### Tuning the distance to the site's neighbours of TiSi (Pnma) through the share of Si replaced by Ge

We vary the share of Si replaced by Ge for TiSi (Pnma). The goal is a distance to the site's neighbours of 2.628 Å, within 0.002 Å. The calculations use PBE in GPAW 26.7.0. The calculations can be done only at 0, 6.25, 12.5 and 25 %.

A first run at 0 % gives 2.581 Å. The first run sits at one end of the available settings. Its value is too low. Settings on one side remain to be tried. Next comes 12.5 %, with a result of 2.623 Å. The direction was right, but the step was too small. The next run is at 25 %. The result is 2.629 Å. This value is close enough to the target. No further runs are needed.